The density is to be 4.500 g/cm³, within 0.200 g/cm³, for one of 13 crystals that contain titanium. Candidates are calculated singly with r2SCAN, using VASP 6.6.1.

For every candidate the mean atomic mass is known in advance:

```
candidate          mean atomic mass (u)
ZrTiSi4 (P-1)                      41.9
BaSrTi2O6 (I4mm)                   41.7
TiTaNbN3 (C2/c)                    60.6
Ti4Si3Ge (Fmmm)                    43.5
Ti3CrAlN5 (Cm)                     29.3
Mg2TiGeO6 (C2/m)                   26.5
KLaTi2O6 (P4/mmm)                  37.0
SrTiO3 (I4/mcm)                    36.7
TiTa2W2C5 (C2/m)                   83.8
HfTi2Pb3O9 (Pmm2)                  69.3
HfTiRu2O8 (P2/m)                   46.4
TiNb7 (P2/m)                       87.3
Ti3MoSi4 (Pmmm)                    44.0
```

For crystals that contain titanium, earlier results show the density is mostly higher where the mean atomic mass is higher. That points the way.

The first candidate is Ti3CrAlN5. Its density comes out at 5.294 g/cm³. Too high, so Mg2TiGeO6 is tried next, with its lower mean atomic mass of 26.5 u. Result: 4.680 g/cm³. This crystal therefore meets the requirement, which ends the search.